Using SIESTA 5.4.2 with LDA, a series of runs is made to locate the biaxial strain in the (001) plane at which the minimum direct gap of SnSeS (Cm) matches 0.64 eV to within 0.01 eV. Prior to these calculations, all structures had been relaxed using r2SCAN+D3(BJ). Only the settings -2, -1, 0, +1 and +2 % are available for these runs.

A first calculation at 0 % returns 0.70 eV.

Too high so far. A second run, needed to establish the direction, is made at −2 % and returns 0.64 eV. The target is reached to within tolerance, and the search ends.